I tried to identify which of 12 crystals of three elements has a band gap matching 1.736 eV within 0.100 eV. For this I ran HSE06@PBE calculations in GPAW 26.7.0, one candidate at a time. For the geometry of each crystal I used structures relaxed earlier with LDA. For every candidate the mean atomic mass was known beforehand, as shown in the table.

```
candidate,structure,mean atomic mass (u)
MgZn2Te3,Imm2,89.64
ZnIn2S4,spinel,60.47
CsPb2I5,I4/mcm,147.73
B6Sb5P,P3m1,58.72
Ga3AlAs4,P-4m2,66.98
CsGe3P3,Pmc2_1,63.39
Si2GeN4,Pm,26.40
In3AsP2,Imm2,80.22
MgCdS2,P3m1,50.21
ZrHfS4,Pmmn,66.33
Zn2CdS3,P3m1,56.56
Si3Ge3N8,Imm2,29.59
```

For crystals of three elements, earlier results suggest that the band gap is mostly smaller when the mean atomic mass is higher. I used this rule to pick candidates.

I started with Si3Ge3N8, which gave 3.519 eV.

To bring the result down, I went to In3AsP2, which has a higher mean atomic mass (80.22 u). Its result was 1.091 eV.

A linear estimate from the last two results pointed to a mean atomic mass of about 66.77 u. I picked Ga3AlAs4, with 66.98 u, as the closest remaining crystal and obtained 1.754 eV.

So this is the crystal I was searching for, and I stopped at this point.